We search for the biaxial strain in the (0001) plane that brings the density of Sb2Te2Se (R-3m) to 6.27 g/cm³ within 0.01 g/cm³, using r2SCAN+D3(BJ) in VASP. Runs are available at -1.6, -0.8, 0, +0.8 and +1.6 % and at no other setting.

We start at 0 % and obtain 6.22 g/cm³. With the value too low, the study turns to the side that the physics favours, because stretching a crystal usually lowers its density. It runs -1.6 % and obtains 6.32 g/cm³.

A straight line through the last two runs reaches the target at about -0.80 %. The nearest available setting, -0.8 %, gives 6.27 g/cm³. The result lies within the tolerance, which ends the search after three runs.